The task is to find the shear strain between [100] and [001] at which the maximum zone-centre phonon frequency without LO shift of SrCaTi2O6 (I-42m) reaches 807.97 cm⁻¹, within 0.40 cm⁻¹. MACE-MPA-0 calculations in MACE provide the answer. The setup permits calculations at 0, +1.5, +3 and +4.5 % and at no other settings.

A first calculation at 0 % returns 800.66 cm⁻¹.

Because the first run sits at an end of the range and falls short, the search continues on the one remaining side. Setting +1.5 % follows and yields 808.23 cm⁻¹. This is close enough to 807.97 cm⁻¹ to meet the tolerance, so no further runs follow.